Which share of Te replaced by Se gives Ag2As2Te3S3 (Cm) a lattice parameter b of 7.130 Å, to within 0.030 Å? Runs with LDA in the unnamed plane-wave code settle the question. For this task, you pick your runs from 0, 33.3, 66.7 and 100 % and from nothing else.

The first run, at 100 %, gives 6.947 Å. The first value is too low, and the setting behind it already lies at the edge of the range. The remaining candidates all lie on one side, and 33.3 % comes next. It yields 7.394 Å. A linear estimate from the last two runs points to about 73 %. You take the closest setting, 66.7 %, and get 7.128 Å. With this result the search is complete.